## Density of Al2InNi (P2/m) as a function of biaxial strain in the (001) plane

PET-OMAD-S calculations in UPET locate the biaxial strain in the (001) plane that gives Al2InNi (P2/m) a density of 5.614 g/cm³, within 0.020 g/cm³. We can run calculations only at -2.4, -1.2, 0, +1.2 and +2.4 %.

A first calculation at 0 % returns 5.782 g/cm³.
The current result is too high, and stretching a crystal usually lowers its density. The search therefore tries +1.2 % next and obtains 5.699 g/cm³.
From the last two runs, a linear estimate gives about +2.4 %. The closest setting is +2.4 %, and it gives 5.616 g/cm³.
That meets the target of 5.614 g/cm³ within the tolerance, and the search stops.